The objective is to find, among 15 crystals that contain nickel, a crystal whose Young's modulus is 122 GPa within 6 GPa. Each candidate is calculated separately with PET-OMat-S in UPET.

The following table summarises the volume per atom of the candidates, taken from earlier calculations.

\begin{tabular}{lrr}
\hline
candidate & structure & volume per atom (Å³) \\
\hline
Al4Ni4CuIr & Cm & 12.32 \\
InNi3AuBi & P3m1 & 16.03 \\
Zn2NiO3 & P-3m1 & 9.92 \\
NbZn2Ni9 & P4/mmm & 11.70 \\
CaHfNi10 & P6/mmm & 13.06 \\
CoNi2Ge6 & I4/mmm & 15.36 \\
HfNiSi2 & Pmma & 15.01 \\
Ca2TiNiO6 & P4/mmm & 11.13 \\
Mn2FeNi12Pd & Pmmm & 11.39 \\
Ni5PdC2 & C2 & 10.44 \\
Al4NiCu2Pt & Pmmm & 13.35 \\
In2NiCu2Ag3 & Amm2 & 16.42 \\
TaCoNiSi2 & I-4m2 & 12.82 \\
Al4CoNi2Cu & Pmmm & 12.21 \\
Mn2Ni5Pt & P4/mmm & 11.93 \\
\hline
\end{tabular}

Within crystals that contain nickel, earlier results show a lower Young's modulus for most of those with a larger volume per atom. This serves as a guide in choosing among the candidates. A first calculation, for In2NiCu2Ag3, gives 74 GPa. The result lies below the target, so CoNi2Ge6 is taken next because of its smaller volume per atom of 15.36 Å³. It gives 87 GPa. Drawing a straight line through the two most recent results gives a volume per atom of roughly 12.51 Å³. Among those left, Al4Ni4CuIr (12.32 Å³) is nearest and yields 150 GPa. A linear estimate from the last two results places the target near a volume per atom of 13.67 Å³. The closest remaining candidate is Al4NiCu2Pt, at 13.35 Å³. Its result is 120 GPa. The search is therefore complete, with this crystal as the result after four runs.